Share of Se replaced by S as a handle on the band gap of Al2TeSe (single layer)

I looked for the share of Se replaced by S that brings the band gap of Al2TeSe (single layer) to 1.71 eV, within 0.02 eV, using optB86b-vdW in VASP 6.6.1. Structural relaxation was done separately, with r2SCAN, before any of these values were calculated. The calculations can only be done at 0, 25, 50, 75 and 100 %. Any answer has to come from that set.

At 100 %, the first calculation comes out at 1.22 eV. That first value was too low, and because it came from the setting at the edge of the range, there's just one direction left to try. 50 % came next and gave 1.42 eV.

That was a step in the right direction but too small. At 25 %, further on, the result is 1.57 eV. A straight line through the last two runs hits the target at about 2 %. The nearest setting available is 0 %, which gives 1.70 eV. Good enough, as it's inside the tolerance, and the search ends there.